This page tracks a search through 13 crystals of three elements for a static permittivity of 14 within 1, with each candidate calculated separately in VASP 6.6.1 at the PBE+D3(BJ) level. The table below collects the minimum direct gap for every candidate, taken from earlier calculations.

| candidate | minimum direct gap (eV) |
|---|---|
| SiGeN2 (R3m) | 2.18 |
| NaH2N (P4_2/ncm) | 2.58 |
| LiPO3 (R3m) | 3.34 |
| PtSn2S6 (P-3m1) | 1.50 |
| HfBrN (Pmmn) | 2.13 |
| CaZnCl4 (P2/m) | 3.80 |
| BiSbI6 (R3) | 2.14 |
| ZnSnS2 (Cm) | 1.38 |
| LiHO (P2_1/m) | 4.72 |
| CaMgCl4 (P2/m) | 4.98 |
| MoTeS (P6_3mc) | 1.30 |
| HfTiCl8 (P2) | 2.42 |
| Mg4I5Br3 (Cm) | 3.64 |

Earlier results for crystals of three elements show that those with a larger minimum direct gap mostly have a lower static permittivity, and this guides which candidate to try next.

For Mg4I5Br3, the first candidate, the calculation yields 7. Because the result is too low, we choose HfBrN next, whose minimum direct gap of 2.13 eV is smaller. Its value is 15. Since the result agrees with the target value, 14, within the tolerance, this is the crystal we wanted.